For NbIBrO (single layer), the biaxial strain in its plane giving a band gap of 1.40 eV (within 0.01 eV) is determined by a series of SCAN runs in VASP. The crystal structures had been relaxed beforehand with PBE. No settings other than -1.5, 0, +1.5 and +3 % were considered in the runs.

The search is started at 0 %, which gives 1.22 eV. The value falls short of the target, but the direction of change cannot be told from a single run. A further run at +3 % gives 1.40 eV. This result lies within the tolerance, so no further runs are made.